The pressure at which CoS2 (Pa-3) reaches a target density

The aim was to find the pressure that brings the density of CoS2 (Pa-3) to 5.26 g/cm³, within 0.01 g/cm³. The calculations used PBEsol in VASP. No setting other than 0, 1.5, 3 and 4.5 GPa is accessible to the calculations.

The initial run at 0 GPa resulted in 5.20 g/cm³. So far the result is too low. It is known that pressure raises the density. The search therefore moves to 1.5 GPa. There the value is 5.26 g/cm³. This meets the tolerance. In total, the search required two runs.